The electron affinity as a criterion for choosing among films with (110) faces

Among 16 films with (110) faces, one with an electron affinity of 4.3 eV, within 0.1 eV, is wanted. Calculations with HSE06@PBE in GPAW treat one candidate at a time. The crystal structures had been relaxed beforehand with a different method, PBEsol. The following table gives the band gap of the candidates. The values come from earlier calculations.

| candidate | crystal structure | film | band gap (eV) |
|---|---|---|---|
| Pb3TeSeS(110) | I4mm | 9.3 Å | 1.11 |
| SnS(110) | Pnma | 7.5 Å | 1.58 |
| BeTe(110) | – | 12 Å, Te at the surface | 2.35 |
| GeSnSeS(110) | Pmc2_1 | 14.6 Å | 1.30 |
| GaAs(110) | zinc blende | 6.0 Å | 0.76 |
| CsBrF(110) | I4/mmm | 6.1 Å | 4.00 |
| KCl(110) | – | 9 Å, K at the surface | 5.69 |
| SiGe(110) | zinc blende | 13.8 Å, H-capped | 1.51 |
| ZnF2(110) | rutile | 6.7 Å | 5.83 |
| In2AsP(110) | I-42d | 6.3 Å | 1.00 |
| AlSb(110) | zinc blende | 13.1 Å | 1.16 |
| Na2PS3(110) | C2/m | 16.7 Å | 3.94 |
| MgSiN2(110) | I-42d | 4.9 Å | 3.27 |
| Hf3Sn3Se2S10(110) | – | 8 Å, Se at the surface | 1.64 |
| ZnSnP2(110) | I-42d | 8.0 Å | 1.32 |
| GaAlAs2(110) | Pmn2_1 | 3.6 Å | 0.70 |

Among films with (110) faces, a larger band gap has in earlier results mostly gone together with a smaller electron affinity. The search draws on this tendency.

A first calculation for GaAlAs2(110) gives an electron affinity of 4.7 eV. The result exceeds the target. We therefore turn to ZnSnP2(110), whose band gap of 1.32 eV is larger. Its value is 4.3 eV. The tolerance is satisfied. The search ends with this crystal.